Finding a crystal with a given band gap among films that contain magnesium

The target is a band gap of 3.4 eV, with a tolerance of 0.1 eV, and the candidates are 14 films that contain magnesium. Their band gap is calculated one by one with PBE in VASP.

Earlier calculations provide the mean nearest-neighbour distance of each candidate, and the table below summarises them.

| candidate | crystal structure | film | mean nearest-neighbour distance (Å) |
|---|---|---|---|
| Mg3SeO2(11-20) | P-3m1 | 6.6 Å | 2.09 |
| LiMg2(10-10) | R32 | 9.5 Å | 3.05 |
| SrMg2(10-10) | P6_3/mmc | 5.6 Å | 3.27 |
| Mg3Zn2Sn3O8(100) | – | 8 Å, Sn at the surface | 2.08 |
| MgCd2Te3(11-20) | P3m1 | 4.7 Å | 2.77 |
| MgZn3O4(010) | Cm | 4.9 Å | 1.92 |
| MgAl2(0001) | CdI2 type | 14.3 Å | 2.94 |
| Mg3Au(0001) | P-3c1 | 8.6 Å | 2.79 |
| Mg2Zr9Al(111) | – | 8 Å, Mg at the surface | 3.00 |
| KMgAs(100) | P4/nmm | 6.9 Å | 2.92 |
| MgGeN2(010) | Pna2_1 | 16.6 Å | 1.91 |
| MgO(001) | rock salt | 6.4 Å | 2.11 |
| MgTe(11-20) | wurtzite | 4.6 Å | 2.75 |
| MgCdTe2(11-20) | P3m1 | 11.4 Å | 2.79 |

Earlier results suggest a useful rule for films that contain magnesium: where the mean nearest-neighbour distance is larger, the band gap is mostly smaller. The search followed this rule in choosing candidates.

1. As a starting point, MgCdTe2(11-20) is calculated, giving a band gap of 1.8 eV.
2. The value falls short of the target, and the search therefore moves to a smaller mean nearest-neighbour distance. For MgO(001), with a mean nearest-neighbour distance of 2.11 Å, the result is 3.4 eV.

The result agrees with the target of 3.4 eV within the tolerance, and the search among the crystals ends here.